Target: a mean nearest-neighbour distance of 2.3984 Å for WS2 (R3m), with a tolerance of 0.0020 Å. The setting to vary is the biaxial strain in the (0001) plane, and the calculations use r2SCAN+D3(BJ) in VASP. We can only run the calculations at -2.4, -1.2, 0, +1.2 and +2.4 %.

Run one is at −2.4 %. It gives 2.3897 Å. Because stretching a crystal usually moves its atoms apart and the current value is too low, the next setting to try is −1.2 %. This yields 2.3971 Å. That result is close enough to the target of 2.3984 Å, and we stop after two runs.